Which of 13 crystals of three elements has a transverse speed of sound of 2.90 km/s, within 0.05 km/s? We calculate the transverse speed of sound for one candidate at a time, with PET-OMAD-S in UPET 0.3.1.

For each candidate, the volume per atom comes from earlier calculations. They are listed here.

| candidate | structure | volume per atom (Å³) |
|---|---|---|
| K2HCl | P4/mmm | 27.9 |
| YGaN2 | Cm | 14.1 |
| K7NaS4 | P-43m | 31.7 |
| K3Cu3P2 | R-3m | 22.4 |
| GaCd3Pt2 | Pn-3m | 20.4 |
| TaNbP2 | Pm | 17.5 |
| GaBAs2 | P3m1 | 17.9 |
| Mg3BeSe4 | P-43m | 23.5 |
| Li2CuSb | P6_3/mmc | 17.7 |
| WMoGe2 | P2_1 | 15.1 |
| InBiS3 | R3c | 24.4 |
| LiNbO3 | R-3 | 11.0 |
| In2PN | R3m | 20.2 |

The choice follows a trend seen in earlier results for crystals of three elements. In these crystals, the transverse speed of sound mostly falls as the volume per atom rises. A larger volume per atom usually means a lower transverse speed of sound. The first candidate is GaCd3Pt2. Its transverse speed of sound comes out at 1.03 km/s. That falls short. Next is LiNbO3, whose volume per atom is smaller at 11.0 Å³. The calculation yields 2.88 km/s. So the search has found its crystal. It took two runs.